Screening crystals of space group P2 that contain chlorine by their lattice parameter c

Here is our question. Which of 8 crystals of space group P2 that contain chlorine has a lattice parameter c of 6.2999 Å, within 0.0100 Å? We calculate the lattice parameter c for one candidate at a time, using SevenNet-l3i5+D3(BJ) in SevenNet 0.13.0.

The table below lists the mean atomic mass of every candidate. These values are already known.

| candidate | mean atomic mass (u) |
|---|---|
| YTaBr4Cl4 | 73.13 |
| ZrHfCl4F4 | 48.75 |
| HfTiCl8 | 51.00 |
| ZrHfI4Cl4 | 91.91 |
| ZrHfBr4Cl4 | 73.11 |
| ScTaCl8 | 50.95 |
| YTaCl8 | 55.35 |
| ScVCl8 | 37.95 |

We can use earlier results for crystals of space group P2 that contain chlorine. In these, a higher mean atomic mass usually comes with a larger lattice parameter c. So the mean atomic mass helps us choose.

First we calculate ZrHfBr4Cl4. The result is 6.4098 Å. The value lies above the target. The next candidate should have a lower mean atomic mass. YTaCl8 has 55.35 u, and it gives 6.3212 Å. By a straight line through the last two points, the target lies near 51.08 u in mean atomic mass. HfTiCl8 (51.00 u) is nearest and gives 6.2412 Å. This search ends without finding the wanted crystal. The results so far narrow the mean atomic mass down to a range. The search rule narrows it in the same way. That range runs from 51.00 u to 55.35 u. No untried candidate has a mean atomic mass inside it. The closest we came was YTaCl8, at 6.3212 Å.